## Finding the share of O replaced by Se that gives MgZnO2 (P-6m2) the lattice parameter c we want

We run VASP with PBEsol on MgZnO2 (P-6m2) and change the share of O replaced by Se until the lattice parameter c lands on 4.4755 Å, within 0.0700 Å. The settings we can actually compute are 0, 16.7, 66.7, 83.3 and 100 %, and that is the full list.

We start at 66.7 % and get 5.0668 Å. We're above the target, but with a single run we can't tell which direction helps. So we run at 16.7 % and get 4.5196 Å. Close enough: the result sits within the tolerance, so the search ends here.